# Finding the pressure that gives MgPbTeSe (P3m1) a chosen band gap

The question here is which pressure gives MgPbTeSe (P3m1) a band gap of 0.84 eV, to within 0.02 eV. Calculations with revTPSS, run in VASP 6.6.1, are used to answer it. The possible settings for a run are limited to 0, 1.5, 3 and 4.5 GPa, so the answer has to be found among these values.

Run 1 is made at 0 GPa. It gives 1.10 eV. The value obtained at the extreme setting used first is too high. This leaves only the settings on one side to be examined, beginning with 1.5 GPa, for which the calculation gives 0.95 eV.

From the last two results a linear estimate of 2.6 GPa follows. The nearest available setting to this is 3 GPa, which gives 0.83 eV. The deviation from the target is now within the tolerance. The search therefore ends after three runs.

Each run mentioned above appears once in the table below, in the order of execution.

| pressure (GPa) | band gap (eV) |
|---|---|
| 0 | 1.10 |
| 1.5 | 0.95 |
| 3 | 0.83 |